Thickness of a film with (010) faces required for a given mean nearest-neighbour distance of KSeCN (Pbcm)

The aim is to find the thickness of a film with (010) faces at which KSeCN (Pbcm) has a mean nearest-neighbour distance of 1.727 Å, within 0.002 Å. The mean nearest-neighbour distance is calculated with PBEsol in VASP. Only the settings 6.7, 10, 13.4 and 16.7 Å are accessible to the calculations.

The first run, at 16.7 Å, gives 1.762 Å. The first run used the outermost setting and gave a value that is too high. Only settings on one side remain, so the next run uses 13.4 Å. It gives 1.760 Å.

Continuing in the same direction, the next run is at 10 Å. It gives 1.751 Å. The direction was right, the step too short. A run at 6.7 Å gives 1.728 Å. This is within the tolerance of the target, and the search stops after four runs.